For ZnSnO2 (P4mm), we vary the pressure and calculate the mean nearest-neighbour distance with PBE+D3(BJ) in GPAW 26.7.0 until it meets 2.0660 Å, within 0.0006 Å. Our setup supports runs at 0, 1, 2 and 4 GPa only.

We start at 0 GPa and obtain 2.0693 Å. Because pressure usually brings the atoms closer together, a result that is too high points to 1 GPa as the next setting. That run gives 2.0661 Å. The result matches the target of 2.0660 Å within the tolerance, and the search stops after two runs.